Search over strain along [001] under uniaxial stress for a target uniaxial stress of Ba4CaZr5O15 (Cmmm)

I wanted to find the strain along [001] under uniaxial stress at which Ba4CaZr5O15 (Cmmm) had a uniaxial stress of 4.503 GPa, to within 0.500 GPa, and ran PBE calculations in the unnamed plane-wave code to find it. Runs were possible at -2, -1, +1 and +2 % and at no other settings.

The first run, at -1 %, gave -2.759 GPa.

The result so far was too low, and more stretching needs more tensile stress. That pointed to +1 % as the next setting, which gave 2.484 GPa.

A straight line through the last two runs reached the target at about +1.8 %. The nearest available setting was +2 %, which gave 4.715 GPa.

Since that was close enough to 4.503 GPa, no further runs were needed.

All runs mentioned so far are collected below in the order they were carried out.

| strain (%) | uniaxial stress (GPa) |
|---|---|
| -1 | -2.759 |
| 1 | 2.484 |
| 2 | 4.715 |